The task is to find the biaxial strain in the (0001) plane for which the density of InCuP2Se6 (P-31c) equals 5.20 g/cm³, allowing 0.01 g/cm³. Runs are done with PBE+D3(BJ) in VASP 6.6.1. We are restricted to -0.75, 0, +0.75 and +1.5 %. Any other setting cannot be run.

Began at 0 % and got 5.22 g/cm³.
The result is too high, and stretching a crystal usually lowers its density. Moved to +0.75 % accordingly, which gives 5.16 g/cm³.
No setting meets the tolerance. 0 % and +0.75 % are neighbours and the target of 5.20 g/cm³ lies between their results, but neither is close enough. Closest is 0 %, at 5.22 g/cm³. A straight line between the two reaches the target at about +0.25 %.